Reaching a target change in volume per atom in ScP (rock salt) by adjusting the pressure

We want to find the pressure at which ScP (rock salt) has a change in volume per atom of -9.296 %, give or take 0.400 %. To find it, we run PBEsol calculations in GPAW. The available settings are limited to 4, 8, 12 and 16 GPa.

Our first try is at 8 GPa, which gives -6.505 %. Too high so far. To see which way the value moves, we make a second run at 12 GPa, which gives -9.120 %. This lies within the tolerance around the target of -9.296 %, and the search stops after two runs.